Question: at which pressure does the volume per atom of AlBiS3 (R3c) reach 20.61 Å³, within 0.02 Å³? Calculations with PBEsol in the unnamed code answer it. Runs can be made only at 0, 0.5, 1 and 1.5 GPa. Settings in between cannot be run.

A first calculation at 1.5 GPa yields 20.46 Å³.

Because pressure lowers the volume per atom and the current value is too low, the next setting to try is 0.5 GPa. This yields 20.77 Å³.

The last two runs define a straight line. It hits the target near 1.02 GPa. The run at 1 GPa, the nearest setting, gives 20.61 Å³.

The result is close enough to the target 20.61 Å³. No further run is needed.